From 13 films that contain potassium, a crystal is to be identified whose surface energy is 0.239 J/m², within 0.030 J/m². The surface energy is obtained one candidate at a time from PBEsol calculations in GPAW. Earlier calculations provide the mean nearest-neighbour distance for every candidate, as shown below.

```
candidate        crystal structure    film  mean nearest-neighbour distance (Å)
CsKSe(110)            half-Heusler   5.7 Å                               3.2562
K5Br2Cl3(100)                 Immm   4.5 Å                               2.9783
K2HgAs(10-10)             P6_3/mmc   9.0 Å                               3.0896
KIn3(110)                    Fm-3m  10.7 Å                               3.1475
KBrO4(001)                  I4_1/a  13.0 Å                               1.8470
KNaLi2Te2(110)                Pmma   9.3 Å                               2.8569
KI(001)                  rock salt   7.0 Å                               3.4648
KC(100)                       Immm   7.0 Å                               2.0872
K4HgP2(11-20)                 R-3m  14.0 Å                               2.8394
RbKCl2(11-20)                 R-3m   9.0 Å                               3.0650
K2Be2AsP(11-20)              P-6m2   5.7 Å                               2.4185
KCo2SbAs(100)                 I4mm   5.7 Å                               2.4987
KVSe2(001)                    C2/c  10.4 Å                               2.5432
```

The choice is guided by earlier results for films that contain potassium: where the mean nearest-neighbour distance is larger, the surface energy mostly takes a smaller value.

Starting with KC(100), the calculated surface energy is 0.313 J/m².

To lower the result, the search moves to a larger mean nearest-neighbour distance: K2Be2AsP(11-20), with 2.4185 Å, gives 0.654 J/m².

The value for K2Be2AsP(11-20) departs from the target, contrary to expectation from the mean nearest-neighbour distance. Other factors evidently play a part. The search proceeds. Since the value is too high, a candidate with a larger mean nearest-neighbour distance is chosen, namely RbKCl2(11-20) (3.0650 Å). The calculation gives 0.250 J/m².

This lies within the tolerance, and the crystal is accordingly the one sought.